Screening crystals of space group P6/mmm that contain copper for a target formation energy

Among 9 crystals of space group P6/mmm that contain copper, one with a formation energy of -0.203 eV/atom, within 0.020 eV/atom, was sought. Candidates were calculated one after another with MACE-MPA-0, using MACE. The mean nearest-neighbour distance of each candidate, known from earlier calculations, was as follows.

```
candidate	mean nearest-neighbour distance (Å)
Cu2W	2.4732
Cu2Mo	2.4678
ThCu2	2.7248
CaCu5	2.5873
LaCu2	2.7338
CoCu2Ag	2.5399
TiCu2	2.5035
YCu5	2.5846
TaCu2	2.5248
```

The choice of candidates followed earlier results for crystals of space group P6/mmm that contain copper, in which a larger mean nearest-neighbour distance mostly came with a lower formation energy.

1. CoCu2Ag was calculated first. Its formation energy was 0.543 eV/atom.
2. The value lay above the target, so LaCu2, with a larger mean nearest-neighbour distance (2.7338 Å), followed. It gave -0.224 eV/atom.
3. Drawing a straight line through the previous two results pointed to a mean nearest-neighbour distance of about 2.7285 Å. Among those left, ThCu2 (2.7248 Å) was closest. Its result was -0.207 eV/atom.

The crystal therefore met the requirement, and the search stopped here.